Finding a suitable density among crystals of space group Fm-3m that contain bromine

We ask which of 9 crystals of space group Fm-3m that contain bromine has a density of 3.896 g/cm³, within 0.060 g/cm³. The density is calculated with PBEsol in GPAW, one candidate at a time.

The table below lists the mean atomic mass of each candidate, which is already known.

| candidate | mean atomic mass (u) |
|---|---|
| K2AlTlBr6 | 78.9 |
| K2AgSbBr6 | 78.7 |
| HfTiBr6 | 88.2 |
| Cs2PtBr6 | 104.5 |
| Rb2SnBr6 | 85.5 |
| TiSnBr6 | 80.8 |
| Cs2CdHgBr6 | 105.8 |
| Ag2SeBr6 | 86.0 |
| K2SnBr6 | 75.1 |

Earlier results give a useful pointer here: among crystals of space group Fm-3m that contain bromine, those with a higher mean atomic mass tend, in most cases, to have a higher density as well. For Ag2SeBr6, the first candidate, the calculated density is 5.309 g/cm³. This is too high, so a crystal with a lower mean atomic mass is chosen next: K2AgSbBr6, with a mean atomic mass of 78.7 u. It gives 3.920 g/cm³. This crystal is therefore the one being looked for, and the search stops.